Goal: find the biaxial strain in the (0001) plane at which ScGaN2 (R-3m) has a shear modulus of 96.4 GPa, within 0.7 GPa. We use PBEsol calculations in Quantum ESPRESSO 7.5. Values are available at -0.5, 0, +0.5 and +1 %. Other settings have no entries.

We start at 0 %. This gives 105.9 GPa. This is above the target, and the direction is not yet known. The next run is at -0.5 % and gives 110.5 GPa. A linear estimate from the last two runs gives about +1.03 %. We run at the nearest setting, +1 %, and get 96.3 GPa. This matches the target of 96.4 GPa within the tolerance. The search stops after three runs.